At which pressure does the minimum optical phonon frequency of AlCuO2 (P6_3/mmc) reach 66.28 cm⁻¹, within 0.50 cm⁻¹? To answer this I ran calculations with PBEsol in VASP 6.6.1. Only the settings 0, 5, 10 and 15 GPa can be run, and no values in between.

A first run at 0 GPa gave a value of 72.19 cm⁻¹.

With the extreme setting of the first run giving too high a result, every remaining candidate lay on a single side of it. Of these, 5 GPa was tried next, and the calculation returned 70.01 cm⁻¹.

On a straight line through the two latest runs, the target falls at about 13.6 GPa. The run at 15 GPa, the closest available, gave 62.10 cm⁻¹.

A linear estimate from the last two runs places the target at about 9.7 GPa. I ran the nearest available setting, 10 GPa, and obtained 66.46 cm⁻¹.

As this is within the tolerance, no further runs were needed. The search took four runs in total.

Below is a table of all the runs mentioned, kept in their original order.

| pressure (GPa) | min. optical phonon at Γ (cm⁻¹) |
|---|---|
| 0 | 72.19 |
| 5 | 70.01 |
| 15 | 62.10 |
| 10 | 66.46 |